**Finding the biaxial strain in the (0001) plane that gives W4Se7S (P3m1) the wanted volume per atom**

We want to find the biaxial strain in the (0001) plane at which W4Se7S (P3m1) has a volume per atom of 20.503 Å³, within 0.040 Å³. The runs are done with rev-vdW-DF2 in VASP. Keep in mind that calculations are available only at 0, +0.8, +1.6 and +2.4 %, so the answer has to be one of these settings.

A first run at 0 % gives 20.262 Å³. So far the result is too low. Recall that stretching a crystal usually gives it more volume. Following that, we try +1.6 % next and obtain 20.765 Å³. A linear estimate from the last two points puts the target near +0.77 %. We take the closest setting, +0.8 %, and obtain 20.513 Å³. This is within the tolerance, so the search stops here.